Finding the pressure at which LiAlO2 (R-3m) reaches a target c-axis lattice thermal conductivity at 300 K

We determine at what pressure the c-axis lattice thermal conductivity at 300 K of LiAlO2 (R-3m) comes to 11.3 W/(m K) within a tolerance of 0.1 W/(m K). The calculations are carried out with PBEsol in Quantum ESPRESSO 7.5. Only the settings 0, 1.5, 3 and 4.5 GPa are admissible in the runs, which means that the search proceeds over these values alone.

A first calculation at 4.5 GPa gives a value of 12.0 W/(m K).

The extreme setting used in the first run produced a value that was too high, which leaves only one side of the range open. The run with 3 GPa follows and gives 11.3 W/(m K). Since this falls inside the tolerance, the search ends, after two runs in total.